Which of 13 crystals that contain thulium has a volume per atom of 15.0 Å³, within 0.2 Å³? The volume per atom is calculated with PBE in VASP 6.6.1, one candidate at a time.

The mean atomic mass is known for every candidate. It is given below:

| candidate | structure | mean atomic mass (u) |
|---|---|---|
| PrTmFe2Si4 | Immm | 66.73 |
| TmVRh | Pnma | 107.59 |
| Tm4Zr5Fe2As4 | P4/mbm | 102.88 |
| TmCr2Fe10 | Immm | 63.95 |
| TmV4Co4Ni4 | I4/mmm | 64.86 |
| Tm2Mn21B6 | Fm-3m | 53.67 |
| TmMn4Al8 | I4/mmm | 46.50 |
| Tm2Fe12Co5 | R-3m | 68.56 |
| Er7Tm2V10Ge10 | Immm | 94.63 |
| NdTmV4Fe13 | R3m | 65.42 |
| La2TmMn9Ga6 | P6/mmm | 75.53 |
| Tb2TmAl8Co3 | Immm | 62.82 |
| TbTmCd2Ni8 | R3m | 85.19 |

Earlier work on crystals that contain thulium links mean atomic mass to volume per atom. A higher mean atomic mass mostly comes with a larger volume per atom. The choice of candidates follows this. Tb2TmAl8Co3 is calculated first and gives 17.7 Å³. The result is above the target, so we pick a crystal with a lower mean atomic mass. This is TmMn4Al8, with 46.50 u. It yields 15.0 Å³. Its result meets the target of 15.0 Å³. This crystal is the answer.